**The biaxial strain in the (001) plane at which ZnSe (zinc blende) reaches a target strain normal to the plane**

This section searches for the biaxial strain in the (001) plane that brings the strain normal to the plane of ZnSe (zinc blende) to -2.094 %, within 0.200 %. All runs use Stillinger-Weber in LAMMPS. We can only run the calculations at -2, -1, +1 and +2 %.

The search starts at -1 %, where the result is 1.037 %. The current value is too high, and a crystal that is stretched in a plane usually gets thinner across it. The next setting is therefore +1 %. It returns -1.017 %. From a linear estimate based on the last two runs, we expect the target near +2.0 %. We run at +2 %, the closest available setting, and obtain -2.027 %. The result falls within the tolerance, so no further run is needed.